Among 9 crystals of space group C2, which one has a formation energy of −2.59 eV/atom, within 0.10 eV/atom? Calculations with PBEsol in the unnamed code check one candidate at a time.

Each candidate has a known mean nearest-neighbour distance from earlier calculations. See the table.

```
candidate     mean nearest-neighbour distance (Å)
ZnCd2S3                                     2.404
Al2GaAg3Se6                                 2.464
Lu4S5O                                      2.434
Ga2CuAgTe2S2                                2.404
LuInSi2O7                                   1.731
TiWSi2Ge2                                   2.541
Ge9Pb                                       2.660
SiGeSn2O8                                   1.739
Cd2Sn2Sb3P                                  2.642
```

Earlier results for crystals of space group C2 show that a larger mean nearest-neighbour distance mostly goes with a higher formation energy. We use this to choose.

Ge9Pb is calculated first. Its formation energy is 0.18 eV/atom.

Above the target. The next candidate, LuInSi2O7, has a smaller mean nearest-neighbour distance of 1.731 Å. It gives −2.79 eV/atom.

A linear estimate from the last two results gives a mean nearest-neighbour distance of about 1.794 Å. The closest remaining candidate is SiGeSn2O8 (1.739 Å). Its result is −1.79 eV/atom.

Step back over the results. The rule and the values so far bound the mean nearest-neighbour distance from 1.731 Å to 1.739 Å. No untried candidate fits inside these bounds. Best value reached: −2.79 eV/atom, for LuInSi2O7. Runs made in total: three runs.